Aim: find the strain along [1-100] under uniaxial stress at which Mo2SeS3 (P3m1) has a band gap of 1.209 eV (tolerance 0.004 eV). Method: HSEsol, run in VASP. Geometries: taken from a prior relaxation with PBE+D3(BJ). We are restricted to -3, -1.5, 0, +1.5 and +3 %. Any other setting cannot be run.

Run 1, at 0 %, gives 1.199 eV. That is below the target. With only one point the direction is unclear, so a second run at -1.5 %, giving 1.210 eV. This is close enough to 1.209 eV, so the search ends here, after two runs. By interpolation between the runs, the setting for exactly 1.209 eV is about -1.36 %.